## Exercise: choosing among crystals of three elements by density

Exercise: which of 14 crystals of three elements has a density of 7.3 g/cm³, within 0.3 g/cm³? The density is calculated with MACE-MPA-0 in MACE 0.3.16, one candidate at a time.

The candidates, with their known mean atomic mass:

| candidate | structure | mean atomic mass (u) |
|---|---|---|
| SrIn2P2 | P6_3/mmc | 75.8 |
| Si2Bi2O | I4/mmm | 98.0 |
| ZnPb3Se4 | R-3m | 125.4 |
| Fe2Ni2Pt | Cm | 84.8 |
| NbV2Si6 | C222 | 40.4 |
| MoSO6 | P4/mmm | 28.0 |
| AlAgGe | half-Heusler | 69.2 |
| Al2InSb3 | Cm | 89.0 |
| ZrTiN2 | R-3m | 41.8 |
| Pt2SiGe | Pmn2_1 | 122.7 |
| FeCo2Pt | Pmmm | 92.2 |
| VSnS4 | Imma | 49.6 |
| Li4CdP2 | R-3m | 28.9 |
| Cs3NbO8 | I-42m | 51.6 |

For crystals of three elements, earlier results show that those with a higher mean atomic mass mostly have a higher density, so the choice follows mean atomic mass. Candidate 1 is SrIn2P2, which gives 4.7 g/cm³. Since the value is too low, FeCo2Pt follows, its mean atomic mass being higher at 92.2 u. It yields 12.2 g/cm³. By a straight line through the last two points, the target needs a mean atomic mass near 81.5 u. Fe2Ni2Pt, with 84.8 u, is closest among the rest and yields 11.3 g/cm³. Solution. To reach 7.3 g/cm³, the wanted crystal would need a mean atomic mass between 75.8 u and 84.8 u, as follows from the results and the search rule. No untried candidate falls in this interval, and the search closes here. The closest value obtained was 4.7 g/cm³, for SrIn2P2.